Which biaxial strain in the (001) plane puts the band gap of AlB5N6 (Cm) at 3.20 eV, within 0.02 eV? Calculations with GFN1-xTB in tblite settle it. Runs are only available at 0, +0.8, +1.6 and +2.4 %.

The first run, at +0.8 %, gives 3.42 eV. That is too high, and one run doesn't tell which way to go, so I tried +1.6 %: 3.31 eV. A straight line through the last two runs reaches the target at about +2.40 %. The nearest available setting is +2.4 %, which gives 3.19 eV. Close enough to 3.20 eV, so that ends the search after three runs.